**Adjusting biaxial strain in the (11-20) plane to reach a specified volume per atom in Ga2In5As3P4 (R3m)**

At which biaxial strain in the (11-20) plane does the volume per atom of Ga2In5As3P4 (R3m) reach 25.96 Å³, within 0.06 Å³? Calculations with GFN1-xTB in tblite are used to find it. The available settings are 0, +1, +2 and +3 %, and runs at any other setting are not possible.

The first run, at 0 %, gives 25.50 Å³. Value too low. The correction follows from the fact that stretching a crystal usually gives it more volume, so +1 % is run next and gives 25.78 Å³. The last two results, joined by a straight line, reach the target at about +1.6 %. At +2 %, the nearest available setting, the result is 26.08 Å³. The search ends without a match. Interpolating linearly between +1 % and +2 % puts 25.96 Å³ near +1.6 %, but no available setting lies there. +2 % comes closest, at 26.08 Å³.